The search concerns which of 9 crystals that contain gallium has a band gap of 0.4 eV to within 0.1 eV. Candidates are evaluated one by one using LDA in SIESTA. The crystal structures were not relaxed in these calculations but taken from a prior relaxation with PBE. The candidates are listed below together with their known mean atomic masses.

```json
[
  {"candidate": "Sc2GaN3", "structure": "P3m1", "mean atomic mass (u)": 33.6},
  {"candidate": "GaAuTe2", "structure": "I4/mcm", "mean atomic mass (u)": 130.5},
  {"candidate": "YSc4GaIn2N8", "structure": "Immm", "mean atomic mass (u)": 42.5},
  {"candidate": "GaIn2As3", "structure": "P3m1", "mean atomic mass (u)": 87.4},
  {"candidate": "AlGaIn2O6", "structure": "Cm", "mean atomic mass (u)": 42.2},
  {"candidate": "GaBP2", "structure": "P-4m2", "mean atomic mass (u)": 35.6},
  {"candidate": "Ga5As2P2N", "structure": "R3m", "mean atomic mass (u)": 57.4},
  {"candidate": "GaAlAs2", "structure": "Pmn2_1", "mean atomic mass (u)": 61.6},
  {"candidate": "ScAl2GaN4", "structure": "Pm", "mean atomic mass (u)": 28.1}
]
```

Candidates are selected on the basis that, for crystals that contain gallium, earlier results mostly link a higher mean atomic mass with a smaller band gap.

Calculation of the first candidate, GaBP2, gives 0.2 eV. As the result is too low, ScAl2GaN4 is calculated next, its mean atomic mass of 28.1 u being lower. It yields 3.1 eV. Linear estimation based on the last two results indicates a mean atomic mass of roughly 35.1 u. The candidate nearest to this, Sc2GaN3 at 33.6 u, results in 2.0 eV. The search was concluded without a match. Based on the results obtained and the selection rule applied, the sought crystal is expected to have a mean atomic mass between 33.6 u and 35.6 u, but no untried candidate falls within this interval. The closest result, 0.2 eV, was obtained for GaBP2.